Among 12 crystals of space group Amm2, we look for a Debye temperature of 212.04 K within 20.00 K, computing each candidate with PET-OMAD-S in UPET 0.3.1. Earlier calculations give the mean nearest-neighbour distance for every candidate, as the following table shows.

| candidate | mean nearest-neighbour distance (Å) |
|---|---|
| HfTa3Si8 | 2.5193 |
| TaVWN3 | 2.1395 |
| SrHfPt2 | 2.7839 |
| CaHfPt2 | 2.7754 |
| ZrHfTi2N2 | 2.1272 |
| BaHfPt2 | 2.7919 |
| Y2GaSn2As | 2.9280 |
| Al2InBSb2As2 | 2.3859 |
| PdPtSi | 2.4358 |
| Sr3Ca3Zn2Au2 | 3.0804 |
| Nb6BC3 | 2.2510 |
| Al3GaSb3P | 2.5245 |

Among crystals of space group Amm2, a larger mean nearest-neighbour distance has mostly gone together with a lower Debye temperature in earlier results, and the search makes use of this.

The first candidate is TaVWN3, and its Debye temperature comes out as 594.86 K.

To lower the result, we pick BaHfPt2, whose mean nearest-neighbour distance is larger at 2.7919 Å. The calculation gives 128.48 K.

A linear estimate from the last two results places the target near a mean nearest-neighbour distance of 2.6750 Å. We take CaHfPt2, the closest remaining candidate at 2.7754 Å, and obtain 212.64 K.

With its value inside the tolerance around the target of 212.04 K, this crystal completes the search after three runs.